Ga2TeSe (single layer): finding the biaxial strain in its plane that gives a chosen film height

This section determines the biaxial strain in its plane at which Ga2TeSe (single layer) attains a film height of 4.851 Å, with a tolerance of 0.006 Å. All runs use PBEsol in GPAW. Calculations can be run only at the settings 0, +1, +2 and +3 %.

The first run, at 0 %, gives 4.893 Å. With the first run at the edge of the range and its value too high, one side of the range is closed. The next run is at +1 %. Its value is 4.855 Å. This meets the target of 4.851 Å within the tolerance. The search stops after two runs.